Crystals that contain oxygen: search by maximum zone-centre phonon frequency without LO shift

Target: a maximum zone-centre phonon frequency without LO shift of 310.49 cm⁻¹ ± 8.00 cm⁻¹, among 9 crystals that contain oxygen. Each maximum zone-centre phonon frequency without LO shift is calculated individually with PBEsol+SOC in the unnamed plane-wave code.

The volume per atom of each candidate is known from earlier calculations:

| candidate | volume per atom (Å³) |
|---|---|
| ZrO2 (P4_2/nmc) | 11.09 |
| BaZrO3 (cubic perovskite) | 14.61 |
| WO3 (ReO3 type) | 13.70 |
| In2O (Pn-3m) | 21.12 |
| Ag2O (Pn-3m) | 17.36 |
| HfO2 (P4_2/nmc) | 10.95 |
| TiO2 (P4_2/nmc) | 9.66 |
| SnO2 (P4_2/nmc) | 11.40 |
| HfSiO4 (I4_1/amd) | 10.76 |

For crystals that contain oxygen, earlier results link a larger volume per atom to a lower maximum zone-centre phonon frequency without LO shift in most cases. This trend guides which candidate is tried next.

First, SnO2 is calculated, giving a maximum zone-centre phonon frequency without LO shift of 703.39 cm⁻¹.

That is too high, so a crystal with a larger volume per atom comes next: In2O, with a volume per atom of 21.12 Å³. It gives 314.65 cm⁻¹.

This crystal matches the target of 310.49 cm⁻¹, and the search ends after two runs.